Task: set the share of Sr replaced by Ca so that the lattice parameter c of Sr2TiPbO6 (I4/m) is 8.200 Å, within 0.007 Å. Method: PBEsol. Program: the unnamed code. The choice of setting is limited to 0, 25, 50, 75 and 100 %.

The first run, at 50 %, gives 8.166 Å. The value is too low. One run does not show the direction. A second run at 100 % gives 8.088 Å. From the last two runs, a straight line puts the target at about 28 %. At 25 %, the closest setting, the run gives 8.195 Å. This is within the tolerance. The search ends.